The aim was to find the share of Si replaced by Ge at which the volume per atom of SiO2 (P4_12_12) reached 14.376 Å³, within 0.050 Å³. This was answered with MACE-MPA-0+D3(BJ) calculations in MACE. Runs were possible only at the following settings: 0, 25, 50, 75 and 100 %.

The search began at 25 %, which gave 14.251 Å³. The value was too low. With only one run, the direction was unknown, so a second run followed at 50 %, giving 14.366 Å³. That met the target of 14.376 Å³ within the tolerance, so the search stopped.